At which strain along [100] under uniaxial stress does the mean nearest-neighbour distance of BaSrRu2O6 (Amm2) reach 2.1143 Å within 0.0006 Å? Determined by calculations with PBEsol in Quantum ESPRESSO 7.5. Calculations can be run at 0, +0.8, +1.6 and +2.4 % and at no other settings.

First run at 0 % gives 2.1073 Å.

The value so far is too low. Since stretching a crystal usually moves its atoms apart, the next setting is +0.8 %, which gives 2.1107 Å.

The last two runs, joined by a straight line, put the target near +1.65 %. At +1.6 %, the closest setting available: 2.1145 Å.

That matches 2.1143 Å within tolerance, and the search stops here, after three runs.